Our task is to find the strain along [001] under uniaxial stress that brings the mean nearest-neighbour distance of TaP (I4_1md) to 2.510 Å, within 0.001 Å. Each trial is a calculation with HSE06, run in the unnamed code. Only a fixed set of settings can be run: -2, -1, 0, +1 and +2 %.

The first run, at +1 %, gives 2.524 Å. Here the result is too high. Since stretching a crystal usually moves its atoms apart, we can tell where to look rather than guess. The next run uses 0 %, and it yields 2.517 Å. From the last two points, a straight line predicts the target at roughly -1.0 %. At -1 %, the nearest available setting, we get 2.510 Å. At -1 % we obtain 2.510 Å, and the target is met. In total the search took three runs.

The following table sums up the runs. They are listed in the same order as they were performed.

```
strain (%)  mean nearest-neighbour distance (Å)
1                                         2.524
0                                         2.517
-1                                        2.510
```